### The pressure needed for a target lattice parameter a in GeSnO4 (P321)

For GeSnO4 (P321) we search for the pressure that gives a lattice parameter a of 5.3140 Å within 0.0070 Å. Each run is a PBEsol calculation in VASP 6.6.1. Only 0, 0.5, 1 and 2 GPa are available as settings for a run.

At 1 GPa the result is 5.2759 Å.

The value so far is too low. Since pressure usually shortens the lattice parameters, the next setting to try is 0.5 GPa, which gives 5.3122 Å. The result lies within the tolerance, and we stop the search at this point.